## Tuning the mean nearest-neighbour distance of Si4Ge3SnC2 (Cm) by strain along [001] under uniaxial stress

The question is which strain along [001] under uniaxial stress brings the mean nearest-neighbour distance of Si4Ge3SnC2 (Cm) to 2.0648 Å, within 0.0009 Å. It is answered with SevenNet-l3i5 in SevenNet. The data set covers -2, -1, 0, +1 and +2 % and no other settings.

The search begins at 0 %, with a result of 2.0716 Å. Because stretching a crystal usually moves its atoms apart, a value that is too high calls for a move to −1 %. The run with −1 % gives 2.0673 Å. A linear estimate places the target at about −1.6 %. So the next run is at −2 %, which gives 2.0630 Å. No setting meets the target. −2 % and −1 % are neighbours, and the target of 2.0648 Å lies between their results. Neither result is within the tolerance. The closest is −2 %, with 2.0630 Å. A straight line between the two results reaches 2.0648 Å at about −1.6 %.